# Adjusting the biaxial strain in the (10-10) plane to obtain a target band gap for ZnCO3 (R-3c)

The question addressed here was at which biaxial strain in the (10-10) plane the band gap of ZnCO3 (R-3c) would equal 3.46 eV to within 0.02 eV. It was answered with PBE calculations in GPAW. The grid of settings comprised -3, -1.5, 0, +1.5 and +3 % only.

Starting at 0 %, we obtained 3.60 eV. A second run was needed to determine the direction, because the value was too high. At -1.5 % it gave 3.65 eV. The straight line through the previous two runs crossed the target at about +4.2 %. At +3 %, the setting nearest to this, the value was 3.30 eV. From the last two points, a linear estimate put the target at roughly +0.9 %. The closest setting, +1.5 %, was used next and gave 3.45 eV. This agreed with the target of 3.46 eV within the tolerance, and no more runs were needed after four runs.